## Selection by surface energy within a set of films with (10-10) faces

Among 12 films with (10-10) faces, the crystal with a surface energy of 0.50 J/m², within 0.06 J/m², was searched for by calculating candidates individually with PBE in VASP.

For reference, the previously calculated mean nearest-neighbour distance of each candidate is given in the table.

| candidate | crystal structure | film | mean nearest-neighbour distance (Å) |
|---|---|---|---|
| CdTe(10-10) | wurtzite | 12.1 Å | 2.82 |
| AlN(10-10) | wurtzite | 10.8 Å | 1.85 |
| LiZnSb(10-10) | P6_3mc | 7.7 Å | 2.61 |
| Na2MgPb(10-10) | P6_3/mmc | 8.9 Å | 3.06 |
| Pb3Te2Se(10-10) | P-3m1 | 3.9 Å | 2.93 |
| Cu(10-10) | P6_3/mmc | 8.9 Å | 2.53 |
| TiPdGe(10-10) | P-62m | 9.6 Å | 2.57 |
| MnCdTe2(10-10) | P-3m1 | 3.7 Å | 2.87 |
| Mg5ZnO6(10-10) | P31m | 5.0 Å | 1.93 |
| TiS(10-10) | NiAs type | 11.3 Å | 2.42 |
| Ni2Ge(10-10) | P6_3/mmc | 14.0 Å | 2.38 |
| Al6As5P(10-10) | P31m | 12.0 Å | 2.43 |

Among films with (10-10) faces, earlier results show that a larger mean nearest-neighbour distance generally goes with a lower surface energy. This trend guided the choice of candidates.

Cu(10-10) was calculated first, with a surface energy of 1.35 J/m². With the result above the target, the search moved to Na2MgPb(10-10), whose mean nearest-neighbour distance is larger at 3.06 Å, and obtained 0.53 J/m². This crystal thus satisfies the target of 0.50 J/m² and concludes the search.